It is to be found which of 10 crystals with the fluorite structure reaches a mean nearest-neighbour distance of 2.4432 Å to within 0.0300 Å. For this, rSCAN calculations in VASP 6.6.1 are run on one candidate at a time. The following table gives the mean atomic mass, already known, for each candidate.

```
candidate,mean atomic mass (u)
PbCl2,92.70
HgF2,79.53
NiGe2,67.98
BaCl2,69.41
SrCl2,52.84
LaH2,46.98
CaF2,26.02
CoSi2,38.37
MgF2,20.77
NiSi2,38.29
```

The selection is guided by a trend seen in earlier results for crystals with the fluorite structure: where the mean atomic mass is higher, the mean nearest-neighbour distance is mostly larger as well. A first calculation was made for PbCl2, giving 3.0133 Å. Since the result was too high, SrCl2 was chosen next for its lower mean atomic mass of 52.84 u. A value of 3.0236 Å was obtained. Contrary to the rule of thumb, SrCl2 gave a value further from the target, which shows that the mean atomic mass does not decide the matter alone. The search was then continued. Since the result was too high, MgF2 was chosen next for its lower mean atomic mass of 20.77 u. A value of 2.1186 Å was obtained. A linear estimate from the last two results places the target near a mean atomic mass of 32.27 u. The closest remaining candidate is NiSi2, at 38.29 u, for which 2.3305 Å was obtained. The linear estimate based on the last two results is a mean atomic mass of about 47.61 u. Since LaH2, with 46.98 u, comes nearest among the remaining candidates, it was chosen, and 2.4495 Å was found. This is the crystal that was looked for, and no further candidates are examined. In total, five runs were required.